### The pressure at which MnSe (rock salt) attains a given density

The question is at which pressure the density of MnSe (rock salt) reaches 5.6 g/cm³, within 0.1 g/cm³. Calculations with PET-OMat-S in UPET 0.3.1 answer it. Runs could be performed at 0, 2, 4 and 6 GPa and at no other settings.

The search starts at 2 GPa, which gives 5.8 g/cm³. The result is too high, and because pressure raises the density, the search moves to 0 GPa, where the value is 5.6 g/cm³. This lies within the tolerance, and the search ends after two runs.